The question is which of 13 crystals that contain sulfur has an elastic constant C12 of 55.2 GPa, within 1.0 GPa. We calculate the elastic constant C12 with PBE in VASP 6.6.1, one candidate at a time. Each candidate's mean nearest-neighbour distance is already known from earlier calculations, and the table shows them.

\begin{tabular}{lrr}
\hline
candidate & structure & mean nearest-neighbour distance (Å) \\
\hline
ZnCd2S3 & P3m1 & 2.4600 \\
MnS & R-3m & 2.5655 \\
GeS & R3m & 2.5540 \\
CdS & zinc blende & 2.5687 \\
Lu2ZnS4 & spinel & 2.4827 \\
Cd2TeS & P4/mmm & 2.9257 \\
Zn6BeCdS8 & P-42m & 2.3018 \\
La4Se3S & Pm-3m & 3.0253 \\
Cd4Te2SeS & P3m1 & 2.7093 \\
GeSnS2 & R3m & 2.6809 \\
MgZn4S5 & R3m & 2.3661 \\
Mg3TeSeS & P3m1 & 2.5693 \\
ZnCdSeS & P3m1 & 2.4866 \\
\hline
\end{tabular}

The choice is guided by earlier results for crystals that contain sulfur, in which a larger mean nearest-neighbour distance mostly came with a lower elastic constant C12.

The first candidate is Mg3TeSeS, which gives 31.4 GPa.

We're under the target, so the next candidate should have a smaller mean nearest-neighbour distance. Zn6BeCdS8 has 2.3018 Å, and it comes out at 55.3 GPa.

Since the result is within the tolerance of the target value, this is the crystal we wanted.